The search seeks, among 14 crystals that contain silicon, one with a minimum direct gap of 6.142 eV to within 0.200 eV, calculating each candidate in turn with PBE0@PBE in GPAW. The calculations use structures relaxed earlier with r2SCAN. The table lists the known mean atomic mass of every candidate.

```
candidate     structure  mean atomic mass (u)
Mg2In2CdSiO8         Cm                 39.05
HfSiSe4        I4_1/amd                 87.08
Si3Ge3N8             Pm                 29.59
HfSiO4           I4_1md                 45.10
Si2GeO6            C222                 24.98
Si2Sn              Imm2                 58.29
LiSi2N3          Cmc2_1                 17.52
CaZnSi2O6          C2/c                 25.76
SiO2           P4_12_12                 20.03
SiGe3O8            P2/m                 31.16
Si2GeSnO8            C2                 31.29
SnSiO4         P2_12_12                 35.13
SiO2             P6_222                 20.03
SnSiO4          P-42_1m                 35.13
```

Earlier results for crystals that contain silicon show that those with a higher mean atomic mass mostly have a smaller minimum direct gap, which guides the choice of candidates.

For HfSiSe4, the first candidate, the minimum direct gap comes out as 2.502 eV.

Too low, so the search turns to a lower mean atomic mass, choosing Si2Sn (58.29 u), which gives 1.864 eV.

Against the rule of thumb, Si2Sn lies further from the target, a sign that mean atomic mass is not all that counts. Since the value is too low, SiO2 (P4_12_12) follows, with its lower mean atomic mass of 20.03 u. The result is 8.295 eV.

A straight line through the last two results puts the target at a mean atomic mass of about 32.84 u. Of those left, Si2GeSnO8 comes nearest (31.29 u) and gives 6.119 eV.

This crystal meets the criterion, and the search concludes after four runs.